**Exercise: screening crystals that contain gold for a target maximum atomic spin moment**

Problem: which of 10 crystals that contain gold has a maximum atomic spin moment of 3.34 μB, within 0.30 μB? We calculate the maximum atomic spin moment one candidate at a time, with PBE+U in VASP 6.6.1. We already know the volume per atom for every candidate from earlier calculations. They are collected in the following table.

| candidate | structure | volume per atom (Å³) |
|---|---|---|
| MnAu4WO6 | P-1 | 16.9 |
| Sr3VAuO6 | R-3c | 14.5 |
| V2AgAuO4 | Ama2 | 13.0 |
| CrAu2F6 | P4_2/mnm | 15.3 |
| EuAu4Sb12 | Im-3 | 28.6 |
| GdAuSbAs | P4/nmm | 23.0 |
| FeNiAu2F7 | Imma | 14.0 |
| Gd3InAu2Pt | Pnma | 23.9 |
| Gd3Ga2Au6 | Im-3m | 21.9 |
| VAuF6 | P4_2/mcm | 14.2 |

Among crystals that contain gold, a larger volume per atom mostly goes with a larger maximum atomic spin moment. This is known from earlier results. It helps us choose the next candidate. The search begins with CrAu2F6, which gives 2.92 μB. We are below the target. We therefore move to a larger volume per atom. The candidate Gd3Ga2Au6 has 21.9 Å³ and gives 6.99 μB. A linear estimate from the last two results suggests a volume per atom of about 16.0 Å³. Among those left, MnAu4WO6 is nearest, at 16.9 Å³. Its result is 3.16 μB. That completes the search. The answer is MnAu4WO6, at 3.16 μB, after three runs.